The question for Sc3Al2InN6 (Cm) is this: at which biaxial strain in the (001) plane does its mean nearest-neighbour distance come to 2.173 Å, within 0.002 Å? Calculations with SevenNet-l3i5 in SevenNet 0.13.0 will tell us. The only settings at which we can run the calculation are -1.5, -0.75, 0, +0.75 and +1.5 %.

The first run, at 0 %, gives 2.154 Å. So far the result is too low. Physics tells us that stretching a crystal usually moves its atoms apart, and following that hint we move to +1.5 %, where the value comes out at 2.172 Å. Since this is within the tolerance of the target, the search ends at this point.